Finding the biaxial strain in the (001) plane that gives Ba2ScNbO6 (P4/mmm) the wanted strain normal to the plane

This entry searches for the biaxial strain in the (001) plane at which the strain normal to the plane of Ba2ScNbO6 (P4/mmm) is -0.913 %, allowing 0.100 %. PBE calculations in ABINIT 10.8.3 supply the values. Runs are possible only at the following settings: -1.6, -0.8, +0.8 and +1.6 %.

Starting at +0.8 %, the calculation gives -0.496 %.

So far the result is too high. It is known that a crystal that is stretched in a plane usually gets thinner across it. That points to +1.6 % as the next setting, and it gives -0.964 %. This meets the target of -0.913 % within the tolerance, which ends the search.